In this example we have 16 crystals that contain tungsten and want to find one whose volume per atom is 13.13 Å³, within 0.50 Å³. The volume per atom is calculated for one candidate at a time, using AM05 in SIESTA 5.4.2. We already know the mean atomic mass for all candidates, and it is listed below.

| candidate | structure | mean atomic mass (u) |
|---|---|---|
| W5Te8 | C2/m | 149 |
| HfWSi | I4mm | 130 |
| VW3 | Cmmm | 151 |
| WSi2 | I4/mmm | 80 |
| NiRuWMo | Pmm2 | 110 |
| WSiGe | I4mm | 95 |
| ZrHfW2Si4 | Pm | 94 |
| BaWO3 | cubic perovskite | 74 |
| Sr2FeWSe6 | Fm-3m | 89 |
| WMoN2 | P6_3/mmc | 77 |
| Ti3VWC5 | R3m | 44 |
| Nb2W3C2N3 | Pm | 80 |
| WO3 | P4/nmm | 58 |
| AgW | Cmmm | 146 |
| Ta2W2Si7Ge | Imm2 | 83 |
| TaNb2W5 | I4/mmm | 161 |

A helpful pattern comes from earlier results for crystals that contain tungsten: when the mean atomic mass is higher, the volume per atom is mostly larger too. We use this to decide where to look. We begin with WMoN2, whose volume per atom comes out as 9.90 Å³. The result is too low. Following our rule, we turn to NiRuWMo, which has a higher mean atomic mass of 110 u, and obtain 13.68 Å³. From a linear estimate based on the last two results, the target lies at a mean atomic mass of about 105 u. Among those left, WSiGe is nearest (95 u) and gives 14.18 Å³. The result for WSiGe has moved away from the target, against our rule of thumb, which shows that the mean atomic mass is not all that matters. We continue the search from here. Since the result is too high, the next candidate should have a lower mean atomic mass. Ta2W2Si7Ge, at 83 u, gives 14.00 Å³. The result is too high. Following our rule, we turn to WSi2, which has a lower mean atomic mass of 80 u, and obtain 13.31 Å³. That is close enough to 13.13 Å³, which makes this crystal the one we wanted. We needed five runs to find it.